The biaxial strain in the (001) plane at which the band gap of KF (rock salt) reaches 9.25 eV, within 0.02 eV, is sought by calculations with PBE0@PBE in GPAW. Structural relaxation had been carried out separately, with PBEsol, prior to these calculations. Runs are restricted to -1.5, 0, +1.5 and +3 %.

The search is started at −1.5 %, where 9.28 eV is obtained.

0 % was chosen next and gave 9.20 eV. It was selected because the first run, made at an extreme setting, gave a value that was too high, which leaves only the settings on one side. Neither −1.5 % nor 0 % gives a result within the tolerance, although the target of 9.25 eV lies between them and no setting exists between the two. The best of them is −1.5 %, at 9.28 eV. A straight line between their results meets 9.25 eV at about −0.9 %.